### Shear modulus among crystals of space group Immm

We look among 11 crystals of space group Immm for one with a shear modulus of 122.1 GPa, within 5.0 GPa. Each candidate is calculated separately with PET-OMat-S in UPET 0.3.1.

The mean nearest-neighbour distance of every candidate is already known from previous calculations. The values are collected here:

| candidate | mean nearest-neighbour distance (Å) |
|---|---|
| Ca2CoO3 | 2.0383 |
| CdPb2S3 | 2.8261 |
| TiNbSi2 | 2.5907 |
| Co3Ir2 | 2.4698 |
| TiVSi2 | 2.5377 |
| Zr3Ti2N5 | 2.1933 |
| Hf2Ta3C5 | 2.2523 |
| Sr3As2 | 3.1211 |
| TiIr2WO8 | 1.9937 |
| HfV2C3 | 2.1217 |
| TiTaSi2 | 2.5867 |

For crystals of space group Immm, earlier results suggest a simple rule: a larger mean nearest-neighbour distance usually means a lower shear modulus. We let this rule steer the search.

Our first candidate, CdPb2S3, gives 21.4 GPa. The result is below target, so Zr3Ti2N5, with a smaller mean nearest-neighbour distance of 2.1933 Å, is next. It gives 135.9 GPa. A linear estimate from the last two points suggests a mean nearest-neighbour distance near 2.2696 Å. The closest remaining candidate is Hf2Ta3C5, at 2.2523 Å, which gives 187.5 GPa. For Hf2Ta3C5 the rule of thumb fails, since its result lies further from the target. Other factors besides the mean nearest-neighbour distance matter, and the search continues. Since the value is too high, the next candidate should have a larger mean nearest-neighbour distance. TiNbSi2 (2.5907 Å) is chosen and gives 69.0 GPa. A straight line through the last two results puts the target at a mean nearest-neighbour distance of about 2.4391 Å. Of the crystals left, Co3Ir2 comes nearest (2.4698 Å), and it gives 120.8 GPa. This crystal matches the target of 122.1 GPa, and the search ends after five runs.